This study searches for the biaxial strain in the (001) plane that brings the mean nearest-neighbour distance of Sn (diamond) to 2.8473 Å, to within 0.0010 Å, using GFN1-xTB calculations in tblite 0.8.0. Runs can be performed at 0, +1.5, +3 and +4.5 %, and at no settings in between.

The first run, at 0 %, gives 2.8175 Å. At this point the result is too low. It is known that stretching a crystal usually moves its atoms apart. This points the search toward +3 %, where the value is 2.8370 Å. According to a straight line through the previous two runs, the target lies at about +4.6 %. At +4.5 %, the setting closest to this, the calculation gives 2.8472 Å. The result lies within the tolerance, and the search is complete after three runs.